At which thickness of a film with (110) faces does the mean nearest-neighbour distance of BeSe (zinc blende) come to 2.206 Å, within 0.004 Å? Calculations with r2SCAN in the unnamed plane-wave code are used to answer this. Calculations are available only at the following settings: 3.7, 9.2, 14.6 and 20.1 Å.

At 20.1 Å, the first run yields 2.212 Å. The first run was made at a setting at one end of the range, and its value was too high, so only settings on one side remain. The next run therefore uses 9.2 Å, which gives 2.189 Å.

The target is enclosed by the runs at 9.2 Å and 20.1 Å, so the search moves to 14.6 Å. This gives 2.203 Å. As this falls within the tolerance, the search is complete.